# Finding a crystal with the wanted band gap among crystals of space group R3

I was looking for one among 13 crystals of space group R3 with a band gap of 2.03 eV, to within 0.20 eV. Each candidate was calculated in turn in GPAW using PBE+D3(BJ).

The table below lists the formation energy of each candidate, taken from earlier calculations.

| candidate | formation energy (eV/atom) |
|---|---|
| Sn3Se4S2 | -0.43 |
| LuScCl6 | -2.32 |
| ScSbI6 | -1.15 |
| Ni3P3TeCl3 | -0.23 |
| Pt3Te5Se | -0.39 |
| ZrHfTiSe6 | -1.25 |
| ScAlCl6 | -1.96 |
| TiPbBr6 | -1.29 |
| YScCl6 | -2.36 |
| Li3SI | -1.41 |
| AlBN2 | -0.87 |
| CrMoGe2Te6 | -0.08 |
| TaBiH2S6 | -0.20 |

In earlier results for crystals of space group R3, the band gap was mostly smaller when the formation energy was higher, which I used to pick the next candidate.

The search began with YScCl6, for which I got 3.92 eV. The result was above the target, so the next candidate needed a higher formation energy. I chose Li3SI (-1.41 eV/atom), which gave 3.50 eV. Since the value was too high, I went for AlBN2, with a higher formation energy of -0.87 eV/atom. It came out at 2.10 eV. The result was within the tolerance, so the search among the crystals ended here after three runs.